At which pressure does the maximum zone-centre phonon frequency without LO shift of AlCo (CsCl type) reach 375 cm⁻¹, within 2 cm⁻¹? This is answered by calculations with PBEsol in Quantum ESPRESSO. Calculations are available only at the following settings: 0, 3, 6, 9 and 12 GPa.

A first calculation at 0 GPa gives 342 cm⁻¹. An extreme setting was used first, and the value it produced is below the target. Because no setting lies further out, the search proceeds inward to 6 GPa, which gives 359 cm⁻¹. The last two results, joined by a straight line, meet the target at about 11.6 GPa. At 12 GPa, the available setting closest to this, the result is 376 cm⁻¹. Since this value is within the tolerance, no further run is needed. In total, the search took three runs.